Which of 9 films with (11-20) faces that contain oxygen has an electron affinity of 3.49 eV, within 0.05 eV? Candidates were calculated one after another with PBE in Quantum ESPRESSO. Below, the candidates are listed together with their band gap, taken from earlier calculations.

| candidate | crystal structure | film | band gap (eV) |
|---|---|---|---|
| Li2TaNbO6(11-20) | R-3 | 5.2 Å | 3.641 |
| ZnGeO3(11-20) | R3c | 5.1 Å | 1.433 |
| ScZnInO4(11-20) | R3m | 6.9 Å | 1.787 |
| ScInCu2O4(11-20) | P-3m1 | 8.3 Å | 0.471 |
| ScInCdO4(11-20) | R3m | 7.0 Å | 1.486 |
| ScAlO3(11-20) | R3c | 7.7 Å | 3.699 |
| SnPbO2(11-20) | R3m | 7.6 Å | 1.399 |
| RbClO3(11-20) | R3m | 6.1 Å | 5.314 |
| PbAs2O6(11-20) | P-31m | 5.0 Å | 3.290 |

Among films with (11-20) faces that contain oxygen, a larger band gap has mostly gone with a smaller electron affinity in earlier results. The search was guided by this relation.

Starting with RbClO3(11-20), we obtain an electron affinity of 1.18 eV. The result falls short of the target. Moving to a smaller band gap, we calculated ScZnInO4(11-20) (1.787 eV) and obtained 3.69 eV. Being too high, the value calls for a larger band gap. For PbAs2O6(11-20), with 3.290 eV, the result is 3.51 eV. This crystal is therefore the one sought, and the search ended after three runs.